At which biaxial strain in the (0001) plane does Al4Se3S (P3m1) reach a minimum direct gap of 2.24 eV, within 0.02 eV? r2SCAN+D3(BJ) calculations in VASP answer this. Runs are possible only at 0, +0.8, +1.6 and +2.4 %.

At 0 %: 2.71 eV. Since the first run, at an end setting, already gave a value that is too high, only one side is left. Next: +1.6 %, giving 2.43 eV.

The last two runs, joined by a straight line, point to about +2.69 %. At +2.4 %, the closest available, the result is 2.24 eV. This lies within the tolerance. Done after three runs.